Target: a volume per atom of 18.2 Å³ for Ta2NbSbO10 (Pm), to within 0.1 Å³, by varying the biaxial strain in the (010) plane. Calculations were done with PBEsol in VASP. Calculations can only be run at the following settings: 0, +1.5, +3 and +4.5 %.

We started at 0 %, which gives 16.5 Å³. Stretching a crystal usually gives it more volume, as is well established. With the value too low, the search moves to +1.5 % and obtains 17.1 Å³. Drawing a straight line through the last two results suggests about +4.2 %. The nearest setting we can use is +4.5 %, giving 18.2 Å³. That is within the tolerance of the target, so the search stops here.